### Finding the share of I replaced by Br that gives Cd2I3Cl (single layer) a target band gap

We want the share of I replaced by Br at which Cd2I3Cl (single layer) has a band gap of 3.9 eV, give or take 0.1 eV. The runs below use r2SCAN in GPAW 26.7.0. You can't pick an arbitrary value here. Runs are possible only at 0, 33.3, 50, 83.3 and 100 %.

At 33.3 % the result is 3.0 eV. This falls short of the target. To find out which way to move, the next run is at 0 %, and it comes out at 2.7 eV. The result moved away from the target, so I went the other way, to 50 %, which gives 3.2 eV. Right direction, not far enough yet. The run at 83.3 % gives 3.6 eV. The direction was right, but the change was too small. Going further, to 100 %, gives 4.0 eV. That is within the tolerance, so the search stops here.